This entry determines the biaxial strain in the (001) plane at which the volume per atom of La2Al2InSb (Imm2) reaches 27.026 Å³, within 0.080 Å³, using r2SCAN calculations in the unnamed code. Calculations are available only at the following settings: -3, -2, -1 and 0 %.

The search begins at 0 %, with a result of 27.172 Å³. The value so far is too high. Since stretching a crystal usually gives it more volume, the next setting is -2 %, on the side this points to. It gives 26.440 Å³. The runs at -2 % and 0 % enclose the target. The next one, at -1 %, returns 26.792 Å³. No setting meets the target. Neighbouring settings -1 % and 0 % give results on either side of 27.026 Å³, both outside the tolerance. Of the two, 0 % comes closest with 27.172 Å³, and a linear interpolation places the target at about -0.4 %.

The table below gives every run in the sequence in which it was performed.

```
strain (%)	volume per atom (Å³)
0	27.172
-2	26.440
-1	26.792
```